Calculations with PBE, carried out in GPAW, are used to find the pressure that brings the density of Al4CuPt (P4/mmm) to 6.009 g/cm³, within 0.020 g/cm³. Of all possible settings, only 0, 2, 4 and 6 GPa are covered by calculations.

The search begins at 0 GPa, with a result of 5.902 g/cm³.

The value so far is too low. Since pressure raises the density, the next setting is 4 GPa, on the side this points to. It gives 6.115 g/cm³.

A straight line through the last two runs reaches the target at about 2.0 GPa. The nearest available setting is 2 GPa, which gives 6.013 g/cm³.

Here the result is close enough to 6.009 g/cm³ to fall within the tolerance, which ends the search.